**Finding a target mean nearest-neighbour distance among crystals of space group R3m**

Among 12 crystals of space group R3m, one with a mean nearest-neighbour distance of 1.472 Å (tolerance 0.040 Å) is wanted. Candidates are calculated singly with PBEsol in Quantum ESPRESSO 7.5. The table below lists the known mean atomic mass for every candidate.

| candidate | mean atomic mass (u) |
|---|---|
| SrPbNF | 82.0 |
| InCdSbS | 95.3 |
| Li4Au2SnPb | 93.5 |
| BeHgS2 | 68.4 |
| ZnHgTeS | 106.4 |
| Cd2SnPb2Se5 | 115.3 |
| AgInTe2 | 119.5 |
| Zn4HgS5 | 62.2 |
| ZnGeN2 | 41.5 |
| Zn3Cd2SeS4 | 62.8 |
| KHO | 18.7 |
| InBSbAs | 80.6 |

Previous results for crystals of space group R3m show mean atomic mass and mean nearest-neighbour distance rising together in most cases, with a higher mean atomic mass usually paired with a larger mean nearest-neighbour distance. This guides the selection.

The search begins with InBSbAs, whose mean nearest-neighbour distance is 2.291 Å. Too high. The next candidate, ZnGeN2, has a lower mean atomic mass of 41.5 u and gives 1.872 Å. That is too high, so a crystal with a lower mean atomic mass comes next: KHO, with a mean atomic mass of 18.7 u. It gives 1.499 Å. With this result, the sought crystal is found and the search is complete.